The task is to find the pressure at which the mean nearest-neighbour distance of LiI (rock salt) reaches 2.936 Å, within 0.004 Å. r2SCAN calculations in GPAW provide the answer. The available runs cover 0, 0.5, 1 and 2 GPa and no settings in between.

The first run, at 1 GPa, gives 2.972 Å.

The current result is too high, and pressure usually brings the atoms closer together. The search therefore tries 2 GPa next and obtains 2.937 Å.

The result lies within the tolerance, which ends the search after two runs.